Target: a lattice parameter a of 3.1959 Å for ScAu (CsCl type), within 0.0070 Å. The share of Au replaced by Cu is varied. Runs use AM05 in SIESTA. Runs are available only at 0, 25, 50, 75 and 100 %.

First run: 50 %, giving 3.2812 Å. This is above the target. To find the direction, a second run is made at 75 %. It gives 3.2437 Å. That step was too small. The next run goes further, to 100 %. It gives 3.1992 Å. This is within the tolerance. The search ends.